# Searching among crystals that contain caesium for a chosen effective electron mass

Here we search among 13 crystals that contain caesium for a crystal with an effective electron mass of 0.35 mₑ, give or take 0.04 mₑ. Each candidate is calculated separately with r2SCAN in GPAW. Before these calculations, the crystal structures had already been relaxed with a different method, PBEsol.

We can draw on earlier calculations here, since they give the band gap of every candidate. The table that follows summarizes them.

```json
[
  {"candidate": "CsRbSnCl6 (F-43m)", "band gap (eV)": 3.09},
  {"candidate": "CsGeI2Br (Cm)", "band gap (eV)": 0.81},
  {"candidate": "Cs2Ca2BrCl5 (Cmmm)", "band gap (eV)": 5.80},
  {"candidate": "CsKHfF6 (P3m1)", "band gap (eV)": 8.18},
  {"candidate": "Cs2TeBr5Cl (I4mm)", "band gap (eV)": 2.20},
  {"candidate": "Cs2NaLuCl6 (Fm-3m)", "band gap (eV)": 6.03},
  {"candidate": "Cs2TeBr6 (Fm-3m)", "band gap (eV)": 2.14},
  {"candidate": "CsSbF6 (R-3)", "band gap (eV)": 6.19},
  {"candidate": "Cs2TeBr3Cl3 (Fmm2)", "band gap (eV)": 2.34},
  {"candidate": "Cs2NaAlCl6 (Fm-3m)", "band gap (eV)": 4.94},
  {"candidate": "Cs2NaYCl6 (Fm-3m)", "band gap (eV)": 5.68},
  {"candidate": "CsCaHfNbO6 (F-43m)", "band gap (eV)": 2.94},
  {"candidate": "Cs2PdI6 (I4/mmm)", "band gap (eV)": 0.37}
]
```

A helpful pattern comes from earlier results for crystals that contain caesium: when the band gap is larger, the effective electron mass is mostly larger too. We use this to decide where to look.

The first candidate is CsRbSnCl6, and the calculation gives an effective electron mass of 0.54 mₑ.

To bring the value down toward the target, we pick a crystal with a smaller band gap, namely Cs2TeBr6 with 2.14 eV. It yields 0.41 mₑ.

This is too high, so we next try a crystal with a smaller band gap: CsGeI2Br, whose band gap is 0.81 eV. It gives 0.20 mₑ.

At this point the search has come to an end without a match. Judging from the results so far and the rule that guided the search, the crystal we are looking for should have a band gap between 0.81 eV and 2.14 eV. However, none of the candidates we have not yet tried falls in that range, so there is nothing left to test. The closest result we obtained was that of Cs2TeBr6, at 0.41 mₑ, after three runs in total.